# Screening crystals of space group I4/mmm for a specified density

Of 17 crystals of space group I4/mmm, which reaches a density of 4.355 g/cm³, within 0.300 g/cm³? Calculations with PBE in the unnamed code answer this, one candidate at a time.

Each candidate is listed with its known mean atomic mass:

```
candidate,mean atomic mass (u)
YHf2,149
BaMg2B2,42
MoAs3,80
Ga,70
Hf3Si2F,102
Ta2Sn,160
KCd2,88
NbC3,32
ZrB2,38
Hf2NbF,117
Pb3TeSe2,151
Ge3SnTe4,106
Ti3W,82
Se,79
TlPb2,206
NbAl2F3,34
Sr3Be,68
```

Earlier results for crystals of space group I4/mmm show that a higher mean atomic mass mostly goes with a higher density. This guides the choice of candidates.

For Pb3TeSe2, the first candidate, the density is 7.861 g/cm³.

This is too high, so the next candidate has a lower mean atomic mass: KCd2, with 88 u. It gives 4.329 g/cm³.

KCd2 gives 4.329 g/cm³, which meets the target. The search took two runs.